The task is to find a strain along [111] under uniaxial stress for ZnAl2O4 (spinel). At that strain along [111] under uniaxial stress, the band gap should be 3.77 eV, within 0.01 eV. Calculations with PBEsol in VASP 6.6.1 answer this. The settings at which a calculation may be performed are restricted to 0, +0.75, +1.5 and +2.25 %.

At 0 %, the first run yields 3.97 eV.

The first value was too high. It came from a setting at the end of the range. Every other setting lies on the same side. We try +0.75 % and get 3.91 eV.

A straight line through the last two runs reaches the target at about +2.50 %. The nearest available setting is +2.25 %. It gives 3.78 eV.

The target is 3.77 eV, and this is within the tolerance. We stop here.